A series of MACE-MPA-0+D3(BJ) calculations with MACE was used to identify the biaxial strain in the (001) plane at which the volume per atom of Hf3TiO8 (C222) comes to 13.547 Å³, within 0.020 Å³. Calculations are available only at the following settings: -1, 0, +1 and +2 %.

An initial calculation at -1 % yields 13.307 Å³. Because stretching a crystal usually gives it more volume, a value that is too low indicates on which side the target lies. The next run was therefore made at 0 % and yielded 13.424 Å³. A straight line through the last two runs reaches the target at about +1.1 %. The nearest available setting, +1 %, gives 13.540 Å³. The result is within the tolerance, so no further runs were required.